The question is which of 15 crystals of space group P-4m2 has a density of 2.47 g/cm³, within 0.20 g/cm³. The density is calculated for one candidate at a time with PBE in VASP 6.6.1. The mean atomic mass is already known for each candidate and is listed below.

```
candidate,mean atomic mass (u)
In4SbAs3,101
Al3InAs4,62
Y2F3,47
ZnBe2Te5,90
CdSiSb2,96
Zr2BeMo3,80
B2N3O,13
In2SbAs,107
Ti2C,36
Al5GaP6,33
Mg2O,22
Hf2TaO3,98
ZnCd2Se3,88
MgCd5Te6,113
HfSnO4,60
```

Previous calculations on crystals of space group P-4m2 mostly show a higher density for those with a higher mean atomic mass. The search was guided accordingly.

The first candidate is MgCd5Te6, for which 5.21 g/cm³ is obtained. Too high a value is found, so the search moves to a lower mean atomic mass. For Zr2BeMo3, with 80 u, 7.58 g/cm³ is obtained. The result for Zr2BeMo3 moved away from the target, against the rule of thumb, so the mean atomic mass is not all that counts. The search is continued. With the result above the target, B2N3O is calculated next, as its mean atomic mass of 13 u is lower. This yields 2.57 g/cm³. This crystal matches the target of 2.47 g/cm³ within the tolerance and is taken as the result of the search.